## Screening crystals of three elements for a chosen density

Aim of this series: pick out, from 9 crystals of three elements, a crystal with a density of 4.4 g/cm³ within 0.3 g/cm³, calculating one candidate at a time with PET-OMAD-S in UPET.

Before the runs, the mean atomic mass of all candidates was available, as follows.

```
candidate  structure  mean atomic mass (u)
Na2HgSn        F-43m                    91
ZnSiSb2        I-42d                    84
Mg2ZnTe3       I-4m2                    83
Si2BP          I-42d                    24
TaWC2           Pmm2                    97
TiIr3O8         C2/m                    63
PdIrGe2       Pmc2_1                   111
Cd2AsCl          R3m                    84
SrCa4La3       Im-3m                    83
```

Earlier results for crystals of three elements showed that those with a higher mean atomic mass mostly had a higher density. This guided the choice of candidates.

1. Started with ZnSiSb2, which gave 5.2 g/cm³.
2. Result too high. Moved to a lower mean atomic mass with Mg2ZnTe3 (83 u): 4.4 g/cm³.

Its result lay within the tolerance, so this was the crystal looked for. The search ended after two runs.